## Finding the biaxial strain in the (0001) plane that gives TlBiS2 (R-3m) the wanted band gap

Problem: at which biaxial strain in the (0001) plane does the band gap of TlBiS2 (R-3m) reach 0.336 eV, to within 0.006 eV? We answer this with PBE calculations in CP2K. Keep in mind that calculations are available only at -0.75, 0, +0.75 and +1.5 %, so the answer has to be one of these settings.

The calculation at 0 % comes out at 0.412 eV.
This is too high, and one run does not tell us which way to go. A second run at +1.5 % gives 0.340 eV.
That is within the tolerance, which ends the search after two runs.